The task: find the share of Si replaced by Sn at which SiGe (zinc blende) has a volume per atom of 27.789 Å³, to within 0.300 Å³. We compute with MACE-MPA-0 in MACE. Only 0, 25, 50, 75 and 100 % are available as settings for the runs.

The first run, at 50 %, gives 24.995 Å³. This falls short of the target, and one point cannot tell the direction. A second run at 100 % gives 28.480 Å³.

Between 50 % and 100 % the value crosses the target, so we pick 75 %. The result is 26.817 Å³. Between the neighbouring settings 75 % and 100 % the result passes the target 27.789 Å³, but neither run lands within the tolerance. Of the two, 100 % gives the closer value, 28.480 Å³. Interpolating linearly, we place the target at roughly 90 %.